The aim is to find the strain along [100] under uniaxial stress at which In6TeSe2S3 (Cm) has a minimum direct gap of 0.168 eV (within 0.009 eV), using LDA calculations carried out with CP2K. Prior to computing the properties, each structure was relaxed with PBE+D3(BJ). At -3.6, -2.4, -1.2 and 0 %, and at no other setting, runs could be performed.

The search begins at −2.4 %, where the result is 0.286 eV.

A second run at 0 % is needed, since the first value lies above the target and says nothing about the direction. It returns 0.168 eV. That is close enough to 0.168 eV, and the search concludes after two runs.